Finding the biaxial strain in the (001) plane at which BaTiO3 (cubic perovskite) reaches a chosen volume per atom

The question here is at which biaxial strain in the (001) plane the volume per atom of BaTiO3 (cubic perovskite) reaches 13.22 Å³, within 0.04 Å³. Calculations with CHGNet 0.3.0 in the chgnet package answer it. Since the calculations can only be done at -1.2, 0, +1.2 and +2.4 %, the question really comes down to which of these settings gets closest.

I started at 0 %, which gives 13.15 Å³.
The current result is too low, and stretching a crystal usually gives it more volume. Putting those two together, the next setting to try was +1.2 %. It gave 13.33 Å³.
Between 0 % and +1.2 % there is no setting left to try, and neither result is within the tolerance of the target. The target, 13.22 Å³, lies between them. The nearest result is that of 0 %, 13.15 Å³, and a linear interpolation puts the crossing at about +0.5 %.